For TaAl3 (I4/mmm), I searched for the pressure that brings the lattice parameter c to 8.3650 Å ± 0.0090 Å. All runs used rev-vdW-DF2 in VASP 6.6.1. I can only run calculations at the following settings: 0, 3, 6 and 9 GPa.

I started at 0 GPa and obtained 8.5454 Å. At this point the result is too high. I know that pressure usually shortens the lattice parameters, so the next setting to try is 6 GPa. It gave 8.4230 Å.

From a straight line through the last two runs I expected the target near 8.8 GPa. The run at 9 GPa, the nearest setting, gave 8.3694 Å. The result lies within the tolerance of the target, so no further runs are needed.

I summarize the runs in the table that follows, keeping the order in which they were run.

```
pressure (GPa)   c (Å)
0               8.5454
6               8.4230
9               8.3694
```